This search runs through 15 crystals of space group Cmcm that contain silicon one by one. It stops at a Young's modulus of 111 GPa, within 7 GPa. All calculations use PET-OMat-S in UPET.

The table lists the volume per atom for each candidate. The values come from earlier calculations.

| candidate | volume per atom (Å³) |
|---|---|
| CeFeNiSi | 16.2 |
| NaPdSi2 | 18.5 |
| Ni3SiGe | 12.5 |
| HgPdSi2 | 17.9 |
| FeNiSi | 11.0 |
| ScRe2SiC | 15.1 |
| Ti3Co2Si3 | 13.6 |
| Si | 22.0 |
| Si3Ge | 21.1 |
| WSiGe | 14.5 |
| Co3SiGe | 12.0 |
| Pt3SiGe | 15.9 |
| Si3C | 15.0 |
| CaSi6 | 18.7 |
| LaSi6 | 18.7 |

The choice is guided by earlier results for crystals of space group Cmcm that contain silicon. There, a larger volume per atom usually means a lower Young's modulus.

Ni3SiGe is calculated first. It gives 147 GPa. Too high. WSiGe, with a larger volume per atom of 14.5 Å³, comes next. It yields 331 GPa. The rule of thumb fails for WSiGe. The result moved away from the target. The volume per atom is only a partial guide. A larger volume per atom is sought in the next candidate because the last result lies above the target. This leads to Si, with 22.0 Å³, which gives 113 GPa. The result matches 111 GPa. This crystal is the answer.